Here is the question. Which of these 15 crystals that contain magnesium has a shear modulus of 37.23 GPa, within 2.00 GPa? We calculate the shear modulus one candidate at a time, with SevenNet-0 in SevenNet. Here is the volume per atom of each candidate. We know these from earlier calculations.

| candidate | structure | volume per atom (Å³) |
|---|---|---|
| Mg3CdH6F2 | Amm2 | 11.38 |
| Mg3CdO4 | P2/m | 10.76 |
| Mg5Cd3S8 | P-4 | 24.21 |
| Mg3Zn2CdSe3S3 | P31m | 24.33 |
| Mg3CdO4 | Cm | 13.38 |
| CsMgBr3 | R-3m | 33.85 |
| Mg3Zn2CdO6 | Pm | 13.07 |
| MgAg2GeSe2S2 | Fmm2 | 24.85 |
| Mg4ZnCdO6 | C2/m | 10.44 |
| Mg3TeSeS | P3m1 | 27.90 |
| Mg2TaN3 | C2/m | 10.73 |
| CaMg3Se4 | Pm-3m | 22.47 |
| MgZnCd3Te5 | R3m | 34.58 |
| Mg2Zn3Cd2O7 | R3m | 13.61 |
| MgZn2CdS4 | P3m1 | 22.38 |

For crystals that contain magnesium, a larger volume per atom mostly goes with a lower shear modulus. That is what earlier results show. So it guides which candidate we pick.

The first candidate is Mg3Zn2CdSe3S3. Its shear modulus comes out at 19.02 GPa. We fell short. So we pick Mg3CdO4 (Cm), which has a smaller volume per atom of 13.38 Å³. The result is 36.36 GPa. That result falls inside the tolerance. The search ends here with this crystal, after two runs.